Among 14 crystals that contain copper, we want one whose maximum zone-centre phonon frequency without LO shift comes to 774 cm⁻¹, within 20 cm⁻¹. Calculations run one candidate at a time with PET-MAD-S 1.6 in UPET.

We already have the mean nearest-neighbour distance for all candidates from earlier calculations. Here they are:

| candidate | structure | mean nearest-neighbour distance (Å) |
|---|---|---|
| CuAgHgI4 | P222 | 2.68 |
| Cu2AgAu3Sn2 | Pm | 2.68 |
| Cu2AgSn | R3m | 2.63 |
| Li4CuF5 | R-3m | 2.02 |
| Sc2CuAg | P4mm | 2.80 |
| CuPd2Sn | P2_1/m | 2.64 |
| Cu2HgSnTe4 | I-4 | 2.64 |
| Al2CuAg | P-6m2 | 2.62 |
| ZnCu2Hg | Pmmm | 2.59 |
| CuAgSn | I4/mmm | 2.72 |
| BaSrCu2S2F2 | P4mm | 2.45 |
| NaCuBr2 | P4/mmm | 2.80 |
| TiCu2WO6 | R-3 | 1.95 |
| LaAl8Cu4 | I4/mmm | 2.64 |

Among crystals that contain copper, a larger mean nearest-neighbour distance has mostly gone with a lower maximum zone-centre phonon frequency without LO shift in earlier results. We use that to guide the choice.

To start, we calculate CuAgSn and get 170 cm⁻¹. Too low a value calls for a smaller mean nearest-neighbour distance. The candidate TiCu2WO6, with 1.95 Å, is calculated next and gives 786 cm⁻¹. That fits the target of 774 cm⁻¹, so this crystal is the answer.